Among 10 sheets that contain selenium, we look for one with an electron affinity of 4.107 eV, to within 0.050 eV. Each candidate is calculated in turn, with PBE+D3(BJ) in SIESTA. Earlier calculations give us the mean nearest-neighbour distance of every candidate, listed below.

```
candidate          form  mean nearest-neighbour distance (Å)
GaInSe2        2 layers                                 2.53
InSe           3 layers                                 2.68
GaSe           3 layers                                 2.48
SnSe2          2 layers                                 2.76
ZnBi2Se4   single layer                                 2.80
Al2SeS     single layer                                 2.40
Ga2SeS         4 layers                                 2.43
Sb2Te2Se   single layer                                 3.01
BiSbSe3    single layer                                 2.89
SnSeS      single layer                                 2.66
```

Earlier results for sheets that contain selenium show that those with a larger mean nearest-neighbour distance mostly have a larger electron affinity. We use this to guide the choice.

We begin with SnSeS, which gives 5.125 eV. That is too high, so next we take a crystal with a smaller mean nearest-neighbour distance: Al2SeS, whose mean nearest-neighbour distance is 2.40 Å. It gives 3.875 eV. By a linear estimate, the target should sit at a mean nearest-neighbour distance near 2.45 Å. So we try Ga2SeS, whose mean nearest-neighbour distance of 2.43 Å is closest, and obtain 3.935 eV. Since the result is below the target, we pick GaSe, with a larger mean nearest-neighbour distance of 2.48 Å. Result: 4.092 eV. That is within the tolerance, so the search is over.